I searched for the biaxial strain in the (0001) plane at which the calculated mean nearest-neighbour distance of Nb2WMoS8 (P3m1) equals 2.4397 Å within 0.0010 Å. All runs used PBE+D3(BJ) in GPAW 26.7.0. I could run the calculations only at the following settings: 0, +1, +2 and +3 %.

The first run, at 0 %, gave 2.4329 Å.

The last result was too low, and because stretching a crystal usually moves its atoms apart, the following run used +1 %. It returned 2.4400 Å.

This is within the tolerance, so the search ended there after two runs.

An interpolation between the runs places the exact value of 2.4397 Å at about +0.96 %.